# Matching a required band gap within a set of crystals of space group P4_2/mnm

Calculations with LDA in GPAW were run one candidate at a time to find which of 9 crystals of space group P4_2/mnm gives a band gap of 1.11 eV within 0.10 eV. The geometries used were taken from prior relaxations with r2SCAN. Known values of the mean atomic mass for the candidates are tabulated below.

| candidate | mean atomic mass (u) |
|---|---|
| Ga3Fe | 66 |
| AlN | 20 |
| ZrO2 | 41 |
| MgO | 20 |
| HfO2 | 70 |
| Ga3Os | 100 |
| TiO2 | 27 |
| HfNi4As2 | 80 |
| GaP | 50 |

Earlier results for crystals of space group P4_2/mnm showed that those with a higher mean atomic mass mostly had a smaller band gap. This trend was used to choose the next candidate.

1. A first calculation for Ga3Fe returned 0.44 eV.
2. Since the value fell short of the target, GaP was chosen for its lower mean atomic mass of 50 u. The result was 1.09 eV.

The result met the target of 1.11 eV within the tolerance, so this was the crystal being sought.